The density of Li2HfMoO6 (C2) should come to 5.39 g/cm³, within 0.01 g/cm³. Runs with PET-OMAD-S in UPET search for the biaxial strain in the (010) plane that gives it. The only available settings are -2.4, -1.6, -0.8 and 0 %.

A first run at 0 % yields 5.30 g/cm³. The current result is too low. This points to −1.6 %, because stretching a crystal usually lowers its density, and the run at −1.6 % gives 5.43 g/cm³.

Drawing a straight line through the last two results puts the target near −1.11 %. The closest available setting is −0.8 %, which gives 5.36 g/cm³. The search ends without a match. Of −1.6 % and −0.8 %, whose results enclose the target 5.39 g/cm³, −0.8 % is closer with 5.36 g/cm³, but still outside tolerance. A linear estimate places the target at about −1.14 %.

The runs described above are listed below in the order they were made.

```
strain (%)  density (g/cm³)
0                      5.30
−1.6                   5.43
−0.8                   5.36
```